## Determination of the biaxial strain in the (110) plane that yields a prescribed mean nearest-neighbour distance in VO2 (rutile)

For VO2 (rutile), the biaxial strain in the (110) plane giving a mean nearest-neighbour distance of 1.903 Å within 0.001 Å is searched for, using r2SCAN as implemented in the unnamed plane-wave code. The settings considered here are restricted to -0.75, 0, +0.75 and +1.5 %.

The search is begun at 0 %, where 1.910 Å is found. It is known that stretching a crystal usually moves its atoms apart. With the current value too high, the calculation was therefore repeated at −0.75 %, which yielded 1.903 Å. With this value, the target of 1.903 Å is met within the tolerance, so the search was ended after two runs.